The aim here is to find the pressure at which LaZn2 (Imma) has a density of states near the Fermi level of 0.76 states/eV per atom to within 0.02 states/eV per atom. We address this with PBEsol in VASP. Runs are available at 0, 2, 4 and 6 GPa and at no other settings.

Our first calculation was done at 0 GPa. It yields 0.79 states/eV per atom. Because the first run was already at a limit of the range and came out too high, the remaining choices all fall on one side. 4 GPa was next in line and produced 0.64 states/eV per atom.

Since the target falls between the values obtained at 0 GPa and 4 GPa, the next run was placed at 2 GPa, which yields 0.71 states/eV per atom. The search ends without a match. Settings 0 GPa and 2 GPa are neighbours, and their results bracket the target of 0.76 states/eV per atom without either falling within the tolerance. The closest is 0 GPa, with 0.79 states/eV per atom. Interpolating linearly between them puts the target at roughly 0.8 GPa.